Finding the shear strain between [110] and [001] that gives NiSi2 (fluorite) the maximum zone-centre phonon frequency without LO shift I want

Which shear strain between [110] and [001] brings the maximum zone-centre phonon frequency without LO shift of NiSi2 (fluorite) to 352.26 cm⁻¹, within 1.00 cm⁻¹, can be answered with LDA calculations in CP2K 2026.2, and that is what was done here. Keep in mind that the available settings are limited to 0, +2.25, +4.5 and +6.75 %.

The first run, at +6.75 %, gives 358.27 cm⁻¹. The first run used the setting at the very end of the range, and its result was too high, so the search continued with the settings on the only side left, beginning with +2.25 %. It gave 344.18 cm⁻¹. Following a linear estimate based on the last two runs, the target lies near +4.8 %. The nearest available choice, +4.5 %, gives 351.69 cm⁻¹. That is within the tolerance of the target, so the search stops here.